# Mg3ZnO4 (P4/mmm): the biaxial strain in the (001) plane needed for a wanted mean nearest-neighbour distance

Question: what biaxial strain in the (001) plane gives Mg3ZnO4 (P4/mmm) a mean nearest-neighbour distance of 2.06 Å, within 0.01 Å? The runs below use rigid-ion Morse as implemented in LAMMPS. The settings I can compute are limited to -2.4, -1.6, -0.8 and 0 %.

My first run is at 0 %. It gives 2.10 Å. The value so far is too high. Since stretching a crystal usually moves its atoms apart, I moved to -1.6 %, which gives 2.08 Å. Since the last step helped but did not suffice, I go further, to -2.4 %, and obtain 2.06 Å. This meets the target within the tolerance, which ends the search after three runs.